We seek the biaxial strain in the (0001) plane for which the calculated density of SiGe3O8 (R-3) equals 5.789 g/cm³ within 0.010 g/cm³. All runs use rigid-ion Morse in LAMMPS 22 Jul 2025. Runs can be carried out at -1.2, 0, +1.2 and +2.4 %, and at no other setting.

At 0 %, the starting point, the result is 5.950 g/cm³.

So far the value is too high. It is known that stretching a crystal usually lowers its density. The search therefore moves to +1.2 %, with the result 5.869 g/cm³.

A straight line through the last two runs reaches the target at about +2.4 %. The nearest available setting is +2.4 %, which gives 5.787 g/cm³.

Since this value is within the tolerance, no further run is needed. In total, the search took three runs.

The following table gives the runs in the sequence in which they were carried out.

| strain (%) | density (g/cm³) |
|---|---|
| 0 | 5.950 |
| 1.2 | 5.869 |
| 2.4 | 5.787 |